Among 12 crystals of four elements, a crystal with a formation energy of -0.785 eV/atom (tolerance 0.100 eV/atom) is sought. Each candidate is calculated separately with r2SCAN in the unnamed plane-wave code. Values of volume per atom for all candidates are available from earlier calculations and are given in the table.

| candidate | structure | volume per atom (Å³) |
|---|---|---|
| CdHgTeSe | P3m1 | 32.2 |
| Pb6Te3SeS2 | P31m | 39.2 |
| Ca2LiOsO6 | Fm-3m | 11.1 |
| ZrNbMoC2 | R3m | 13.3 |
| Ti3Ta3Al2C4 | P3m1 | 13.0 |
| CaZr2PbO6 | Pmm2 | 14.4 |
| Ca2HfSnO6 | C2/m | 12.7 |
| AlGa3Sb3As | Cm | 27.4 |
| Y2Ga9InN12 | P1 | 12.7 |
| In2Cu2Te3S | C2 | 27.8 |
| Al2GaTlSb4 | P-4m2 | 31.1 |
| HfTa2Nb2Ge5 | R3m | 18.3 |

Selection rule, valid for crystals of four elements: a larger volume per atom mostly indicates a higher formation energy, according to earlier results. Run 1, Ca2HfSnO6: -3.057 eV/atom. The value is too low. Al2GaTlSb4, with its larger volume per atom of 31.1 Å³, is calculated next and yields -0.153 eV/atom. From a linear estimate, the target corresponds to a volume per atom near 27.1 Å³. AlGa3Sb3As, with 27.4 Å³, is the nearest remaining choice and gives -0.283 eV/atom. A straight line through the last two results puts the target at a volume per atom of about 13.1 Å³. Of the remaining candidates, Ti3Ta3Al2C4 (13.0 Å³) comes nearest. It gives -0.831 eV/atom. This is the crystal that was looked for. No further candidates are examined.